This entry documents a search for the shear strain between [110] and [001] at which GaAs (zinc blende) attains a mean nearest-neighbour distance of 2.4602 Å (tolerance 0.0005 Å), using PBEsol in GPAW. The search is restricted to the computed settings, namely 0, +0.75, +1.5 and +2.25 %.

A first calculation at 0 % gives 2.4638 Å. The search began at the end of the range of settings. That result exceeded the target, which leaves settings in only one direction. Accordingly, +0.75 % followed, with a result of 2.4601 Å. As the result falls within the tolerance, the search is complete. By interpolation between runs, the setting for exactly 2.4602 Å is about +0.730 %.